This section searches 15 crystals of space group Imm2 for an electronic permittivity of 5.7, with a tolerance of 0.2. The calculations use PBEsol in the unnamed code and proceed candidate by candidate. Previous calculations supply the band gap for all candidates. They are listed below.

| candidate | band gap (eV) |
|---|---|
| Al2Ga2InP5 | 1.32 |
| NaLiC2 | 3.33 |
| LuYAl2O6 | 4.49 |
| Al5As4P | 1.30 |
| Mg2Zn2SiSnO8 | 1.87 |
| Au4Br3Cl | 1.58 |
| LaYAl2O6 | 4.11 |
| Al2GaAsP2 | 1.34 |
| ScGa2N3 | 2.40 |
| Be4CdSe4S | 2.22 |
| SrHf2PbO6 | 3.39 |
| BaSrZr2O6 | 3.51 |
| LuYGa2O6 | 3.72 |
| Na2Li2AgBr2Cl3 | 2.83 |
| Ca3MgSe4 | 1.99 |

Among crystals of space group Imm2, a larger band gap has in earlier results mostly gone together with a lower electronic permittivity. The search draws on this tendency.

For Mg2Zn2SiSnO8, the first candidate, the calculation yields 4.0. Since the value is too low, the next candidate should have a smaller band gap. For Al5As4P (1.30 eV), the result is 9.3. The straight line through the previous two results points to a band gap of about 1.69 eV. The nearest candidate left is Au4Br3Cl, whose band gap is 1.58 eV. The result is 5.7. The result falls within the tolerance around the target. This crystal is therefore the one looked for, found after three runs.